**Search over biaxial strain in the (001) plane for the wanted minimum direct gap of MgF2 (rutile)**

The question for MgF2 (rutile) is at which biaxial strain in the (001) plane its minimum direct gap reaches 6.800 eV, within 0.010 eV. We are answering it with PBE calculations in Quantum ESPRESSO. For now, the set of settings we can run is limited to -2, -1, 0, +1 and +2 %.

Starting from 0 %, we get 6.876 eV. Since the value is too high and one run can't show the direction, we checked −1 % as well, which gives 6.947 eV.

A straight line through the last two runs reaches the target at about +1.1 %. The nearest setting we can use is +1 %, which gives 6.804 eV. This meets the target of 6.800 eV within the tolerance, and the search is finished.

All runs from this round are collected below, oldest first.

\begin{tabular}{lr}
\hline
strain (\%) & minimum direct gap (eV) \\
\hline
0 & 6.876 \\
-1 & 6.947 \\
1 & 6.804 \\
\hline
\end{tabular}